Target: a lattice parameter a of 12.846 Å for Si (C2/m), within 0.200 Å. Calculations with PBEsol in SIESTA 5.4.2 search over share of Si replaced by C. Only the settings 0, 12.5, 50, 75 and 100 % are available for runs.

A first calculation at 50 % yields 11.422 Å.

One run cannot tell which way raises the value. A run at 75 % gives 10.072 Å.

A linear estimate from the last two runs puts the target near 24 %. The closest setting, 12.5 %, yields 12.831 Å.

That meets the target of 12.846 Å within tolerance. The search stops here, after three runs.